Picking one of the crystals that contain yttrium by its formation energy

In this exercise we look among 12 crystals that contain yttrium for one with a formation energy of -1.006 eV/atom, within 0.060 eV/atom. The formation energy is calculated for one candidate at a time with LDA in CP2K. The following table shows the volume per atom for each candidate, as obtained in earlier calculations.

| candidate | volume per atom (Å³) |
|---|---|
| YAlCO (P6_3mc) | 12.8 |
| YInN2 (P-4m2) | 16.3 |
| YAlN2 (P3m1) | 13.8 |
| Y2ScAlN4 (P4mm) | 12.1 |
| KYCu2O4 (Amm2) | 12.7 |
| YSc3AlN5 (R3m) | 10.9 |
| YGeSbS4 (I-4m2) | 22.0 |
| Y2ScInN4 (Pmmm) | 12.9 |
| YGa2InO6 (R3) | 11.3 |
| YScN2 (C2/m) | 12.4 |
| LaYGa2O6 (R32) | 11.1 |
| Y2GaInSe6 (P-6m2) | 26.3 |

Among crystals that contain yttrium, earlier results show that the formation energy is mostly higher when the volume per atom is larger, which gives us a sensible order in which to test the candidates. The calculation for YGeSbS4, our first candidate, yields -0.934 eV/atom. Because the value is above the target, we look for a smaller volume per atom and take YInN2 (16.3 Å³). Its result is -0.981 eV/atom. This is the crystal we wanted, found after two runs.